# Finding a target Debye temperature among crystals of space group Pm

Using SevenNet with SevenNet-l3i5, candidates from 12 crystals of space group Pm are calculated one by one until one has a Debye temperature of 360.2 K within 8.0 K. From earlier calculations, each candidate has a known volume per atom:

| candidate | volume per atom (Å³) |
|---|---|
| CoNiCuGe2 | 13.001 |
| TaWMo2As2P2 | 15.896 |
| CoNiPt2Si4 | 13.595 |
| CoNi2PtSi4 | 12.800 |
| Ni6Ir2Si7Ge | 12.989 |
| Hf4Cr2C3N3 | 11.373 |
| Ni2Cu3AgSn2 | 14.681 |
| TiIrRu2Si4 | 13.619 |
| Zn2Pb2Se3S | 27.344 |
| InCu2Ag | 15.952 |
| ZnAl6SnN8 | 11.415 |
| TaNbIr4Mo2Si4 | 14.762 |

Among crystals of space group Pm, earlier results show that a larger volume per atom mostly goes with a lower Debye temperature, and the choice follows this.

First up: InCu2Ag, with a Debye temperature of 193.8 K.

Too low. Turning to a smaller volume per atom, the next candidate is Hf4Cr2C3N3 (11.373 Å³), which gives 383.6 K.

From the last two results, a straight line points to a volume per atom near 11.938 Å³. Running ZnAl6SnN8, at 11.415 Å³, gives 704.4 K.

This time the rule fails: ZnAl6SnN8 moves away from the target, so more than volume per atom is at play. The search proceeds. Since the result exceeds the target, TaWMo2As2P2 follows, with a larger volume per atom of 15.896 Å³, and yields 345.0 K.

Linear estimate: a volume per atom near 15.706 Å³. The closest remaining candidate is TaNbIr4Mo2Si4 at 14.762 Å³, which yields 301.0 K.

The result for TaNbIr4Mo2Si4 moved away from the target, against the rule of thumb, so volume per atom is not all that counts. The search goes on. Since the result falls short of the target, Ni6Ir2Si7Ge follows, with a smaller volume per atom of 12.989 Å³, and yields 358.3 K.

After six runs, Ni6Ir2Si7Ge gives 358.3 K, which meets the target of 360.2 K.